Adjustment of biaxial strain in the (001) plane to reach a specified band gap for SiGe5N8 (Cc)

The biaxial strain in the (001) plane required for the band gap of SiGe5N8 (Cc) to reach 3.278 eV, within a tolerance of 0.020 eV, is located by a series of PBE runs in CP2K 2026.2. Prior to these calculations, all structures were relaxed with PBEsol. Runs could be performed at -2.4, -1.6, -0.8 and 0 % only.

The first run, at 0 %, gives 2.860 eV. The value from the first run at an extreme setting was found to be too low, which left settings on one side only. −1.6 % was taken next and gave 3.163 eV. A linear estimate from the last two runs places the target near −2.21 %, so the closest available setting, −2.4 %, is used next and yields 3.279 eV. The result falls within the tolerance, and the search was terminated at this point.

The calculations described above are collected below, ordered as they were performed.

| strain (%) | band gap (eV) |
|---|---|
| 0 | 2.860 |
| −1.6 | 3.163 |
| −2.4 | 3.279 |